Searching crystals that contain sodium for a given elastic constant C44

Among 10 crystals that contain sodium, one with an elastic constant C44 of 5.44 GPa, within 1.00 GPa, is wanted. Calculations with SevenNet-0 in SevenNet treat one candidate at a time.

Previous calculations supply the formation energy for all candidates. They are listed below.

```
candidate	structure	formation energy (eV/atom)
Na2Hf3Cl8	R-3m	-1.51
NaInSe	P4/mmm	-0.47
Na2NbSbO6	Fm-3m	-2.00
NaY3TeSeS3	P-6	-1.38
Na5CuSb2	R-3m	-0.35
Na6BiSb	P-6m2	-0.41
NaInS	P4/mmm	-0.51
NaAg4Sn2	R-3m	-0.09
K5NaTe3	P-62m	-0.94
NaScF4	R-3m	-3.51
```

Among crystals that contain sodium, a higher formation energy has in earlier results mostly gone together with a lower elastic constant C44. The search draws on this tendency.

A first calculation for NaAg4Sn2 gives an elastic constant C44 of 3.99 GPa. The next candidate, Na5CuSb2, has a lower formation energy of −0.35 eV/atom, since the last result was too low. It gives 0.35 GPa. Contrary to the rule of thumb, Na5CuSb2 takes the result further from the target. Other factors besides the formation energy must play a part. We go on. The next candidate, NaInS, has a lower formation energy of −0.51 eV/atom, since the last result was too low. It gives 3.73 GPa. The result falls short of the target. We therefore turn to K5NaTe3, whose formation energy of −0.94 eV/atom is lower. Its value is 4.55 GPa. This meets the target of 5.44 GPa within the tolerance. The crystal sought has been found after four runs.